Calculations with SevenNet-0 in SevenNet are used to determine the biaxial strain in the (0001) plane at which the density of Sc2P3H3O9 (P6_3/m) equals 2.090 g/cm³, within 0.007 g/cm³. Calculations are available only at the following settings: 0, +1.2, +2.4 and +3.6 %.

A first calculation at 0 % gives 2.220 g/cm³. It is known that stretching a crystal usually lowers its density. As the value was too high, the search moved to +2.4 %, and the result was 2.130 g/cm³. A linear estimate based on the last two runs points to about +3.5 %, and the nearest available setting, +3.6 %, yields 2.085 g/cm³. This meets the target within the tolerance. In total, three runs were needed.